**Which share of Cu replaced by Pd gives CoNiCu2 (Pmm2) the right Debye temperature**

So, for CoNiCu2 (Pmm2): which share of Cu replaced by Pd brings its Debye temperature to 318.41 K, to within 1.00 K? We'll work it out with EAM, using LAMMPS. We can only run it at 25, 50, 75 and 100 %, so those are the settings to pick from.

Starting at 25 %, we get 348.08 K. Here the first run already used the outermost setting and landed too high. With only one side left to try, we take 75 %, and the result is 318.13 K. That lands inside the tolerance around the target of 318.41 K, so we stop. For the record, interpolation between the runs puts exactly 318.41 K at about 74.5 %.